The search concerned Zn (hcp): at which biaxial strain in the (0001) plane would its density be 8.115 g/cm³, within 0.010 g/cm³? It was carried out with PBEsol+D3(BJ) in VASP. Only the settings -1.2, 0, +1.2 and +2.4 % were open to calculation.

At −1.2 %, the first calculation yielded 8.233 g/cm³. So far the result had been too high. It is known that stretching a crystal usually lowers its density. The search therefore moved to 0 %, and this gave 8.111 g/cm³. It fell within the tolerance, so the search stopped at this point.